In this example we had 13 crystals that contain beryllium and wanted to find one with an elastic constant C33 of 134.23 GPa, within 3.00 GPa. We calculated the elastic constant C33 with PBE in Quantum ESPRESSO, one candidate at a time. Before starting, we collected the formation energy of every candidate from earlier calculations, as shown in the following table.

| candidate | formation energy (eV/atom) |
|---|---|
| LiBeAs (P4/nmm) | -0.489 |
| ZnBeTeSe (P3m1) | -0.546 |
| BeCdSi2P4 (I-4) | -0.264 |
| ZnBeS2 (P3m1) | -0.884 |
| BePdF6 (R-3) | -1.843 |
| ZnBeCdS3 (P3m1) | -0.739 |
| Be3HgS4 (P3m1) | -0.716 |
| ScBe2N2Cl (P-6m2) | -1.109 |
| LiBeP (P4/nmm) | -0.603 |
| BeCdSeS (P3m1) | -0.579 |
| BeSe (wurtzite) | -0.792 |
| BeCd2SeS2 (P3m1) | -0.652 |
| BeTe (wurtzite) | -0.359 |

Among crystals that contain beryllium, a higher formation energy had mostly gone together with a lower elastic constant C33 in earlier results. This pattern helped us decide which candidate to try. We began with Be3HgS4 and obtained an elastic constant C33 of 198.36 GPa. We were above the target. Following the rule of thumb, we tried BeTe, whose formation energy of -0.359 eV/atom is higher. The result was 133.20 GPa. The value lay within the tolerance, so this crystal was the one, and the search was complete after two runs.